### Crystals of four elements screened for a target minimum direct gap

Calculations with r2SCAN in VASP are used to search 13 crystals of four elements. The target is a minimum direct gap of 1.63 eV, with a tolerance of 0.10 eV. One candidate is calculated at a time.

We begin with known results. Earlier calculations provide the mean nearest-neighbour distance of each candidate, as listed below.

```
candidate           mean nearest-neighbour distance (Å)
In4SbAsP2 (I-42m)                                 2.617
Cd6Te3Se2S (P3m1)                                 2.690
MgCd3Se2S2 (R3m)                                  2.563
Al2Ga2SiO8 (Cm)                                   1.793
TaNb2VO10 (Amm2)                                  1.811
Sc3Al2GaN6 (Amm2)                                 1.974
YSc2AlO6 (P-6m2)                                  2.019
Sr2ZrTiO6 (Fm-3m)                                 2.146
LaAl2SbO6 (I-42m)                                 2.009
LiHf2BiO6 (Fm-3m)                                 2.201
Mg4CdSe3S2 (I-4m2)                                2.515
InTlAg2S4 (I-4)                                   2.511
ZrSiPb2O6 (Amm2)                                  1.918
```

For crystals of four elements, earlier results indicate that the mean nearest-neighbour distance and the minimum direct gap tend to move in opposite directions. This informs which candidate to try.

The search starts with Mg4CdSe3S2, which gives 2.65 eV.

This is too high. The next candidate should have a larger mean nearest-neighbour distance. We take In4SbAsP2, with a mean nearest-neighbour distance of 2.617 Å. It gives 0.32 eV.

On a linear estimate, the target corresponds to a mean nearest-neighbour distance of about 2.560 Å. The nearest remaining candidate is MgCd3Se2S2, with a mean nearest-neighbour distance of 2.563 Å. It yields 1.36 eV.

This search closes without a result after three runs. Its guiding rule and the values found so far point to a mean nearest-neighbour distance above 2.515 Å and below 2.563 Å. No candidate left untried lies in that window. The best approach was 1.36 eV, for MgCd3Se2S2.